Using MACE-MPA-0 in MACE, we calculate the elastic constant C11 of 11 crystals that contain lanthanum one after the other until one of them comes within 5 GPa of 180 GPa. We start from results that are already available. Earlier calculations give the following values of formation energy for the candidates.

```
candidate           formation energy (eV/atom)
LaAlBi2O6 (R3)                         −2.2627
KLaHf2Se6 (P4/mmm)                     −1.3703
LaIrPb2O6 (R-3)                        −1.7065
LaSc2AlO6 (R32)                        −3.3308
La3YN (Pm-3m)                          −0.5205
Sr2LaIrO6 (R-3)                        −2.4428
La2MoSbTe2 (P-4m2)                     −0.7200
LaAl3Ag2 (P6/mmm)                      −0.3807
LaGaGe (P-6m2)                         −0.7441
LaInRh2Pb (I4mm)                       −0.4166
LaLuAl2O6 (P-3m1)                      −3.3293
```

In crystals that contain lanthanum, as earlier results show, the elastic constant C11 mostly decreases as the formation energy becomes higher. This served as our guide in the search.

First we calculate La2MoSbTe2 and obtain 69 GPa. Too low, so we move to a lower formation energy. The candidate LaLuAl2O6 has −3.3293 eV/atom and gives 182 GPa. This crystal therefore meets the requirement, which completes the search after two runs.